For SiSbTe3 (R-3), the share of Te replaced by S is varied until the reflectance at 589 nm equals 33 % within 1 %. Each run uses HSE06+D3(BJ) in VASP 6.6.1. All calculations start from structures relaxed earlier with rev-vdW-DF2. The available settings are restricted to 0, 33.3, 50, 83.3 and 100 %.

A first calculation at 0 % gives 48 %. The first run used the outermost setting and gave a value that is too high. Only settings on one side remain, so the next run uses 50 %. It gives 42 %. Still short of the target, so the setting is pushed further to 83.3 %. Result: 35 %. A straight line through the last two runs reaches the target at about 93 %. The nearest available setting is 100 %, which gives 32 %. This is within the tolerance of the target, and the search stops after four runs.